For YNbO4 (P-4m2), I'm looking for the pressure that gives a minimum direct gap of 3.178 eV ± 0.004 eV, using G0W0@PBE in ABINIT. Before these calculations, the structures had been relaxed with PBEsol. The runs are limited to the following settings: 0, 4, 8 and 12 GPa.

First run at 4 GPa: 3.154 eV. Below target. To see which way to go, the next run is at 12 GPa, with 3.201 eV. A linear estimate gives about 8.1 GPa. The closest available setting is 8 GPa, with 3.180 eV. Close enough to the target of 3.178 eV. Done after three runs.

For reference, these are all the runs from this search, in the order they were carried out.

| pressure (GPa) | minimum direct gap (eV) |
|---|---|
| 4 | 3.154 |
| 12 | 3.201 |
| 8 | 3.180 |